The question is at which biaxial strain in the (110) plane the volume per atom of YRh3B (Pm-3m) reaches 15.63 Å³, within 0.03 Å³. I answer it with SevenNet-l3i5 calculations in SevenNet. I can run the calculations at 0, +1.5, +3 and +4.5 % and at no other settings.

My first run is at +1.5 %. It gives 15.17 Å³. So far the value comes out too low. I choose +3 % next because stretching a crystal usually gives it more volume, and it gives 15.39 Å³. Going by a straight line through the last two points, the target lies at about +4.6 %. So I take +4.5 %, the nearest setting, which gives 15.64 Å³. It falls within the tolerance, which ends the search after three runs.